TaC (rock salt): setting the linear thermal expansion coefficient at 300 K by share of Ta replaced by Nb

For TaC (rock salt), we search for the share of Ta replaced by Nb that gives a linear thermal expansion coefficient at 300 K of 6.9 ×10⁻⁶/K, with a tolerance of 0.1 ×10⁻⁶/K. The calculations use PET-OMAD-S in UPET. Calculations are limited to this set: 0, 25, 50, 75 and 100 %.

The first setting is 0 %, which gives 6.0 ×10⁻⁶/K. The first run, at the outermost setting, gave a value that is too low. With that, the search can only move in one direction. Next comes 25 %, with a result of 6.4 ×10⁻⁶/K. The linear estimate from the last two runs is about 56 %. At 50 %, the nearest available setting, we get 6.9 ×10⁻⁶/K. This is within the tolerance of the target, so the search stops here.